The exercise asked at which strain along [100] under uniaxial stress the transverse strain of TiNbSi4 (F222) reached 0.255 %, within 0.040 %. Calculations with SevenNet-l3i5 in SevenNet were used to answer it. Only -1.6, -0.8, +0.8 and +1.6 % were open to calculation, so the answer had to be chosen from among these values.

We began at −1.6 % and obtained 0.450 %. Given a value that was too high, and given that a crystal that is stretched in one direction usually shrinks across it, the search moved to −0.8 %. The calculation returned 0.231 %. With the result inside the tolerance around the target of 0.255 %, the search finished after two runs.